A search among crystals that contain gallium for a target formation energy

This section searches 12 crystals that contain gallium for one whose formation energy equals -0.1098 eV/atom, allowing a deviation of 0.0200 eV/atom. Each candidate is calculated separately in VASP 6.6.1 with PBEsol.

For each candidate, the volume per atom has been determined in previous calculations, as summarised in the table below.

| candidate | volume per atom (Å³) |
|---|---|
| Ga2In5As6N (R3m) | 24.7 |
| Ga4Ni3Pt (Cmmm) | 12.6 |
| Ga3In2SbAs4 (Cm) | 26.0 |
| AlGa2BAs4 (Cm) | 20.3 |
| AlGa4Sb5 (I-4) | 28.7 |
| GaNi2 (P6_3/mmc) | 11.4 |
| AlGaBi2 (P3m1) | 31.8 |
| SrGa2Ag3 (P6/mmm) | 20.2 |
| Na3Ga2In3N6 (P-6) | 14.4 |
| GaH2F (P4/mmm) | 11.4 |
| AlGa3SbP3 (P3m1) | 22.2 |
| Nb8GaNi2Si (P422) | 15.8 |

Among crystals that contain gallium, a larger volume per atom has generally been found to accompany a higher formation energy in earlier results. The selection of candidates is guided accordingly.

Starting with AlGa2BAs4, the calculated formation energy is -0.1568 eV/atom. This value is too low, so a crystal with a larger volume per atom is considered next: AlGa3SbP3, whose volume per atom is 22.2 Å³. It gives -0.2621 eV/atom. The result for AlGa3SbP3 moved away from the target, contrary to the rule of thumb, which shows that the volume per atom is not the only factor. To raise the result, a candidate with a larger volume per atom is selected, namely Ga3In2SbAs4 (26.0 Å³). It yields -0.2140 eV/atom. Since the result falls short of the target, the next candidate is chosen with a larger volume per atom. This is AlGa4Sb5, with a volume per atom of 28.7 Å³, and its calculation yields -0.1178 eV/atom. The result matches the target of -0.1098 eV/atom within the tolerance, so this crystal is identified as the one sought.